Matching the minimum optical phonon frequency of MnI2 (CdI2 type) to a goal through the pressure

At what pressure does the minimum optical phonon frequency of MnI2 (CdI2 type) come to 77 cm⁻¹, within 1 cm⁻¹? Calculations with LDA in CP2K answer this. The available settings are limited to 0, 2, 4, 6 and 8 GPa.

Starting at 0 GPa, the result is 70 cm⁻¹. The value from the first run, made at one end of the range of settings, is too low. The remaining candidates all lie on one side of it. Taking 4 GPa next, we get 84 cm⁻¹.

From a straight line through the previous two runs, the estimate is about 2.0 GPa. The next run is at 2 GPa, as near to it as we can get, giving 78 cm⁻¹. This is close enough to the target, and no further runs are needed.